**Mean nearest-neighbour distance of VCuTeO (P4/nmm) as a function of biaxial strain in the (001) plane**

The target is a mean nearest-neighbour distance of 2.312 Å for VCuTeO (P4/nmm), with a tolerance of 0.001 Å. The setting varied is biaxial strain in the (001) plane, and each point is calculated with PBEsol in VASP. Only -1, -0.5, 0, +0.5 and +1 % can be used as settings for the runs.

At -0.5 %, the first calculation yields 2.303 Å.

The search moves to 0 %, because the value is too low and stretching a crystal usually moves its atoms apart. The result there is 2.308 Å.

A straight line through the last two results puts the target near +0.40 %. We run the nearest available setting, +0.5 %, and get 2.312 Å.

The tolerance is met, and the search concludes.